The question addressed was which of 10 oxygen-doped crystals would have a substitution energy of -2.046 eV with a tolerance of 0.100 eV. Calculations with PBE in the unnamed code were performed on one candidate at a time.

Earlier calculations had already provided the change in volume per atom for each candidate, as shown below.

```
candidate  crystal structure                     defect  change in volume (%)
Hf3Pb3N8                Imm2  O-doped, cell of 28 atoms                 1.070
ZrB2                  P6/mmm  O-doped, cell of 24 atoms                 1.913
Nb2CN                   Imm2  O-doped, cell of 32 atoms                 0.080
ZnSiN2                  P3m1  O-doped, cell of 36 atoms                 1.641
Al5GaN6                   Cm  O-doped, cell of 36 atoms                 1.029
TaNbN2                  Imm2  O-doped, cell of 32 atoms                 0.132
ZrNbN2                 P-6m2  O-doped, cell of 36 atoms                 0.181
TaWN2                   Pmm2  O-doped, cell of 24 atoms                 0.365
Zr6CN3                    R3  O-doped, cell of 40 atoms                -0.012
Sr6GaN5             P6_3/mcm  O-doped, cell of 24 atoms                 0.152
```

Earlier work on oxygen-doped crystals had shown a general tendency for a larger change in volume per atom to accompany a higher substitution energy, and the search followed this tendency.

1. The first calculation, for O-doped TaNbN2, yielded -0.781 eV.
2. The value lay above the target, so the search moved to a smaller change in volume per atom. For O-doped Zr6CN3, with -0.012 %, the calculation gave -1.982 eV.

This crystal matched the target of -2.046 eV, and the search ended after two runs.